# Matching the minimum direct gap of BN (P6_3/mmc) to a target by changing the pressure

The aim is to find the pressure at which BN (P6_3/mmc) has a minimum direct gap of 3.514 eV, to within 0.010 eV. Calculations use rev-vdW-DF2 in Quantum ESPRESSO. Calculations can be done at 0, 0.5, 1 and 2 GPa only.

The first run, at 0 GPa, gives 3.566 eV. The first run was at an end of the available range, and the result came out too high. This leaves settings on one side only. The next choice is 0.5 GPa, which gives 3.509 eV. The target is met within the tolerance, and the search is complete. By interpolation, a value of exactly 3.514 eV corresponds to about 0.456 GPa.